The search covers 12 crystals that contain cadmium. The goal is a formation energy of -2.15 eV/atom within 0.06 eV/atom, calculated for each candidate in turn with PBEsol in GPAW. The table below lists the mean atomic mass of every candidate, which is already known.

```
candidate      structure  mean atomic mass (u)
Al2CdCu            P-3m1                 57.48
Zn2CdSn            F-43m                 90.47
Cd3TeS2            I-4m2                 88.16
Mg5Zn3Cd2Te10         Pm                 90.92
Cd6TeS5             P3m1                 80.20
HgCdSe2            P-4m2                117.74
Zn3CdS4               Pm                 54.60
Mg4ZnCdO6             P1                 30.92
Mg2Cd2TeSeS2          Pm                 68.02
Cd2PCl              P3m1                 72.81
Mg2CdCu3Sb4        P-42m                 83.87
VCdBiO6              P-1                 52.04
```

Among crystals that contain cadmium, those with a higher mean atomic mass mostly have a higher formation energy in earlier results, and this guides our choice. Mg2CdCu3Sb4 comes first, with a formation energy of 0.05 eV/atom. That is too high, so the next candidate has a lower mean atomic mass: Mg4ZnCdO6, with 30.92 u. It gives -2.17 eV/atom. That matches the target of -2.15 eV/atom, and the search ends after two runs.